We search for the biaxial strain in the (001) plane that brings the in-plane stress of InCuSe2 (I-42d) to -0.571 GPa, within 0.070 GPa, using SevenNet-0 calculations in SevenNet. Only the settings -1.5, -0.75, +0.75 and +1.5 % are accessible to the calculations.

We start at -0.75 % and obtain -0.340 GPa.

The value so far is too high. Since more stretching needs more tensile stress, the next setting is -1.5 %, which gives -0.708 GPa. With the target of -0.571 GPa falling between the results for the neighbouring settings -1.5 % and -0.75 %, and neither within tolerance, the search ends without a match. The best available setting is -1.5 %, giving -0.708 GPa. The target would be reached at about -1.22 % on a straight line between the two.